Our question concerns Na4SnO4 (P-1): what strain along [001] under uniaxial stress brings its uniaxial stress to 0.57 GPa, give or take 0.10 GPa? To find out, we run PBE calculations in VASP. Keep in mind that runs are available only at -2, -1, +1 and +2 %, so the answer has to be one of these values.

The first calculation, at −1 %, yields −0.53 GPa. Our current result is too low, and we know that more stretching needs more tensile stress. This tells us which side of the range to search, and the next run, with +1 %, gives 0.54 GPa. That is close enough to the target of 0.57 GPa, and the search stops after two runs.